This search looks for the pressure at which the lattice parameter c of VNCl (Cmmm) equals 2.980 Å within 0.003 Å. Each run is a PET-OMat-S calculation in UPET. Runs are possible at 0, 2, 4 and 6 GPa, and at no settings outside this list.

My first run is at 0 GPa and gives 2.985 Å. The value so far is too high. Since pressure usually shortens the lattice parameters, I moved to 2 GPa, which gave 2.972 Å. This search found no setting within the tolerance. The target, 2.980 Å, lies between the results of the neighbours 0 GPa and 2 GPa. I keep 0 GPa as the closest, with 2.985 Å, and a linear estimate between the two gives about 0.8 GPa.